# Identifying, among crystals of 5 elements, a crystal of given band gap

The aim is to identify, among 11 crystals of 5 elements, a crystal whose band gap is 1.87 eV within 0.10 eV. Candidates are calculated sequentially with PBEsol, using VASP. Earlier calculations give the following values of mean nearest-neighbour distance for the candidates.

| candidate | structure | mean nearest-neighbour distance (Å) |
|---|---|---|
| KNa2Ti2AgO6 | C2 | 2.0471 |
| Ba2LaInCu2O7 | Pmm2 | 2.1360 |
| Ga2In4Sb3AsP2 | P1 | 2.5196 |
| BiSbAsPO8 | Pm | 1.7094 |
| ZrHf2Ti3Al2Ni | Pm | 2.6589 |
| Mg5HgTe3Se2S | Cm | 2.5958 |
| YSc2AlInN5 | Imm2 | 2.1928 |
| BaNaHfBiO6 | F-43m | 2.2277 |
| Zn4Ge2SnPbAs8 | C2 | 2.4677 |
| Na4ZnCdFe2As4 | I-42m | 2.6778 |
| MgSc2Ga2CdO8 | Pm | 1.9861 |

Earlier results show that for crystals of 5 elements the band gap is mostly smaller when the mean nearest-neighbour distance is larger. The choice of candidates follows this trend. The first calculation, for Mg5HgTe3Se2S, gives 1.28 eV. With the value too low, the next choice is Zn4Ge2SnPbAs8, whose mean nearest-neighbour distance of 2.4677 Å is smaller. The calculation gives 0.00 eV. Against the rule of thumb, Zn4Ge2SnPbAs8 lies further from the target than the previous candidate. The mean nearest-neighbour distance is therefore not the only factor, and the search goes on. With the value too low, the next choice is MgSc2Ga2CdO8, whose mean nearest-neighbour distance of 1.9861 Å is smaller. The calculation gives 2.43 eV. A straight line through the last two results places the target at a mean nearest-neighbour distance of about 2.0971 Å. Of the remaining candidates, Ba2LaInCu2O7 comes closest, at 2.1360 Å, and gives 0.00 eV. Joining the two latest results by a straight line gives a mean nearest-neighbour distance of roughly 2.0206 Å for the target. Among those left, KNa2Ti2AgO6, with 2.0471 Å, lies nearest. Its result is 1.85 eV. The value is within the tolerance of the target, so this is the crystal that was looked for, and five runs were needed.